This section finds the share of Ge replaced by Ga that gives GeSeS (Cc) a lattice parameter b of 8.0839 Å. The tolerance is 0.0200 Å. PET-OMat-S calculations in UPET 0.3.1 are used. The choice of setting is limited to 0, 8.33, 12.5 and 25 %.

A first calculation at 0 % yields 8.5237 Å. The first run was at an end of the available range, and the result came out too high. This leaves settings on one side only. The next choice is 12.5 %, which gives 8.5084 Å. The step helped but was not enough. A run further on, at 25 %, gives 8.0784 Å. The result meets the target of 8.0839 Å within the tolerance. The search ends after three runs. By interpolation, a value of exactly 8.0839 Å corresponds to about 24.84 %.